Let's find the pressure at which the volume per atom of Ba3ZrTi2O9 (Pmm2) hits 13.16 Å³, within 0.03 Å³. We use VASP with r2SCAN for each run. Keep in mind that runs are possible only at 0, 1.5, 3 and 6 GPa, and at no other setting.

A first run at 1.5 GPa gives 13.54 Å³.
The value so far is too high. We know that pressure lowers the volume per atom, so the next setting should be on the side this points to. That is 6 GPa, and it gives 13.17 Å³.
That is within the tolerance of the target, so the search ends here.